Using GPAW 26.7.0 at the r2SCAN level, we search for the biaxial strain in the (0001) plane at which the density of Al3As2P (P3m1) equals 3.332 g/cm³ within 0.010 g/cm³. The set of settings at which runs were possible comprises -2.4, -1.2, 0, +1.2 and +2.4 % and no others.

A first calculation is made at 0 %, giving 3.274 g/cm³.
The value obtained so far is too low. Since stretching a crystal usually lowers its density, the next run used −1.2 %, which gave 3.334 g/cm³.
This falls within the tolerance, and the search is accordingly concluded.
An interpolation between the calculated points places exactly 3.332 g/cm³ at about −1.16 %.